An effective electron mass of 1.8 mₑ, within 0.1 mₑ, is sought among 12 crystals that contain yttrium. Candidates are calculated one after another with PBEsol in CP2K 2026.2. The table lists the candidates with their band gap. The values come from earlier calculations.

```
candidate             band gap (eV)
YAlN2 (C2)                    1.849
YTaO4 (I4_1/a)                4.454
YSc3Al3In2N9 (P31m)           1.524
Y2TaNbO8 (P1)                 2.647
Lu2YScO6 (R3)                 3.998
YScAl2N4 (Fmmm)               0.622
La3YSc4O12 (Im-3m)            2.518
Y2ScGaN4 (R-3m)               0.494
YNiSb (half-Heusler)          0.329
LuYV2O8 (I-4m2)               2.873
SrYGaO4 (I4mm)                3.747
YTaSiGeO8 (I-4m2)             3.460
```

For crystals that contain yttrium, earlier results link a larger band gap with a larger effective electron mass in most cases. The choice of the next candidate followed this rule.

1. The search begins with Lu2YScO6, which gives 0.5 mₑ.
2. This falls short of the target. YTaO4 is chosen next, since its band gap of 4.454 eV is larger. The result is 1.7 mₑ.

At 1.7 mₑ, YTaO4 meets the target of 1.8 mₑ. This took two runs in all.